We are looking for a crystal among 12 crystals of space group R-3m whose Fermi velocity is 13.175 ×10⁵ m/s, give or take 0.400 ×10⁵ m/s. Each candidate is calculated separately with PBE in ABINIT. The table below lists the mean nearest-neighbour distance of each candidate, taken from earlier calculations.

| candidate | mean nearest-neighbour distance (Å) |
|---|---|
| CaZrAs2 | 2.81 |
| CaZrBi2 | 3.07 |
| CaZrP2 | 2.72 |
| YNb | 3.21 |
| CaZrSb2 | 3.00 |
| InCd | 3.25 |
| TaV | 2.81 |
| Ti2Si | 2.48 |
| AlSb | 3.14 |
| PdPt | 2.79 |
| WMo | 2.73 |
| Ti2C | 2.12 |

Earlier results for crystals of space group R-3m show that those with a larger mean nearest-neighbour distance mostly have a higher Fermi velocity. We use this to guide the choice.

1. Our first candidate, PdPt, gives a Fermi velocity of 3.279 ×10⁵ m/s.
2. To bring the result up, we choose InCd, whose mean nearest-neighbour distance of 3.25 Å is larger. Its result is 15.579 ×10⁵ m/s.
3. From a straight line through the last two results, the target should sit at a mean nearest-neighbour distance of about 3.16 Å. AlSb, with 3.14 Å, is the nearest remaining candidate and gives 13.071 ×10⁵ m/s.

Its value is close enough to 13.175 ×10⁵ m/s, which makes it the crystal we wanted. The search took three runs.